This search looked for the biaxial strain in the (0001) plane at which ScMn6Si3Sn3 (P-6m2) had a mean nearest-neighbour distance of 2.579 Å, within 0.004 Å. All runs used PET-OMat-S in UPET. Calculations were possible only at -1.2, 0, +1.2 and +2.4 %, so the search was restricted to these settings.

We started at +1.2 %, which gave 2.604 Å. The next setting followed from physics: stretching a crystal usually moves its atoms apart. As the value was too high, we ran -1.2 %, which gave 2.569 Å. A linear estimate from the last two runs put the target at about -0.5 %, so we ran at 0 %, the closest setting available. It gave 2.587 Å. We found no available setting that gave 2.579 Å within the tolerance. The target fell between the results of the adjacent settings -1.2 % and 0 %, with 0 % the closer at 2.587 Å. A linear estimate put the crossing near -0.5 %.